Question: at what pressure is the lattice parameter b of SbAsTe2Se (C2) equal to 7.621 Å, within 0.020 Å? Method: LDA calculations with CP2K 2026.2. Only the settings 0, 1, 2, 3 and 4 GPa are available for runs.

The first run, at 0 GPa, gives 7.919 Å. Because pressure usually shortens the lattice parameters, a value that is too high points to 2 GPa. That run gives 7.624 Å. The result is within the tolerance, so no more runs are needed. The search took two runs.